Suppose a formation energy of −0.28 eV/atom is required, within 0.03 eV/atom. Which of 11 crystals that contain tungsten provides it? We calculate candidates one at a time, using GPAW 26.7.0 with LDA.

Here are the candidates together with their mean nearest-neighbour distance, taken from earlier calculations.

| candidate | mean nearest-neighbour distance (Å) |
|---|---|
| Nb4WSi (P4/mcc) | 2.60 |
| WMo3 (Cmmm) | 2.69 |
| WMoSe4 (P-6m2) | 2.50 |
| W3Si4Ge2 (C2/m) | 2.59 |
| WSnS4 (P-6m2) | 2.48 |
| ZrWSi2 (P-6m2) | 2.44 |
| HfWO4 (P2_1/c) | 1.98 |
| WP2 (Cmc2_1) | 2.26 |
| Nb2W2Mo (C2/m) | 2.69 |
| TiAlWC (P-6m2) | 2.25 |
| NiW3 (Cu3Au type) | 2.71 |

Since earlier results for crystals that contain tungsten show that a larger mean nearest-neighbour distance mostly comes with a higher formation energy, the mean nearest-neighbour distance serves as a guide.

The first candidate is WSnS4, whose formation energy comes out as −0.53 eV/atom. Too low, then. Next is W3Si4Ge2, whose mean nearest-neighbour distance of 2.59 Å is larger, and it yields −0.28 eV/atom. With this crystal the search ends after two runs.